### Search among crystals that contain calcium for a target formation energy

This memo sets out a search among 13 crystals that contain calcium for a formation energy of -1.806 eV/atom within 0.090 eV/atom, calculating one candidate at a time with PBE in VASP.

Known values of mean atomic mass for the candidates are as follows.

| candidate | mean atomic mass (u) |
|---|---|
| CaCoP (I4_1md) | 43.33 |
| Ca2FePtAs2 (Pmc2_1) | 80.15 |
| Ca5Ni9P7 (P-6) | 45.02 |
| Ca2VSbO6 (I4/m) | 34.89 |
| Ca2MgCo9 (R3m) | 52.90 |
| CaZn3Te4 (Amm2) | 93.33 |
| Sr2Ca (C2/c) | 71.77 |
| SrCa2Ni3O6 (Cmmm) | 36.65 |
| Ca3Zn2O5 (R-3m) | 33.10 |
| Ca6NiAu14Ge7 (Pm) | 127.33 |
| Ca3Ag3BiP2 (P-6) | 79.42 |
| Ca3Ag3AsP2 (P-6) | 64.52 |
| Ca2TiTaO6 (P4/mmm) | 40.50 |

In crystals that contain calcium, earlier calculations show the formation energy tending to be higher when the mean atomic mass is higher. Candidates are chosen with this in mind.

First candidate: Ca3Ag3AsP2, giving a formation energy of -0.776 eV/atom.

Being too high, this points towards a lower mean atomic mass. The candidate Ca2VSbO6, with a mean atomic mass of 34.89 u, gives -2.318 eV/atom.

The straight line through the two latest results meets the target at a mean atomic mass of about 44.73 u. Among the remaining crystals Ca5Ni9P7, with 45.02 u, is closest, and its result is -0.793 eV/atom.

From the last two results, a linear estimate puts the target at a mean atomic mass of roughly 38.29 u. Among those left, SrCa2Ni3O6 is nearest with 36.65 u. It yielded -1.809 eV/atom.

The result lies within tolerance of the target of -1.806 eV/atom, so the search closes with this crystal.